# Screening films that contain titanium by ionisation energy

Target: an ionisation energy of 8.38 eV, within 0.20 eV. The candidates are 9 films that contain titanium. We run HSE06 calculations in VASP, one crystal after another. Before these calculations, all structures had been relaxed with PBEsol.

For each candidate, the band gap is known from earlier calculations. The table lists these values.

| candidate | crystal structure | film | band gap (eV) |
|---|---|---|---|
| Ti3S2O4(001) | – | 7 Å, S at the surface | 2.06 |
| TiO2(101) | I4_1/amd | 14.0 Å | 3.91 |
| CsRbTiF6(11-20) | P3m1 | 12.1 Å | 6.63 |
| TiSiC2(11-20) | P3m1 | 6.5 Å | 1.67 |
| Ti2CO2(100) | I-4m2 | 9.8 Å | 0.88 |
| ZrTiS4(010) | P2_1/m | 5.5 Å | 1.26 |
| TiSiN2O(010) | Cc | 8.7 Å | 2.97 |
| KTi2AlO6(110) | Amm2 | 6.4 Å | 1.53 |
| HfTiO4(100) | C2 | 4.8 Å | 5.56 |

In earlier results for films that contain titanium, candidates whose band gap is larger mostly have an ionisation energy that is higher. We rely on this when choosing. We start with Ti3S2O4(001). The result is 7.47 eV. Since the value is too low, we look for a larger band gap. TiSiN2O(010) has 2.97 eV. It gives 5.95 eV. TiSiN2O(010) went the wrong way. The band gap alone does not decide the outcome. Since the value is too low, we look for a larger band gap. HfTiO4(100) has 5.56 eV. It gives 9.09 eV. Too high. We move to a smaller band gap and try TiO2(101) (3.91 eV). The result is 8.46 eV. This crystal matches the target within the tolerance. The search is done.